### Matching a set mean nearest-neighbour distance for CsGeBr3 (R3m) by varying the biaxial strain in the (0001) plane

Runs with PBE in Quantum ESPRESSO are used to determine the biaxial strain in the (0001) plane at which CsGeBr3 (R3m) has a mean nearest-neighbour distance of 2.8732 Å, within 0.0020 Å. Calculations are available only at -2, -1, 0, +1 and +2 %.

The first run, at -2 %, gives 2.8405 Å. At this stage the result is too low. It is known that stretching a crystal usually moves its atoms apart, so the search moved to 0 %, which gave 2.8583 Å. A straight line through the last two runs reaches the target at about +1.7 %. The nearest available setting is +2 %, which gives 2.8743 Å. With 2.8743 Å at +2 %, the target of 2.8732 Å is reached. In total, three runs were made.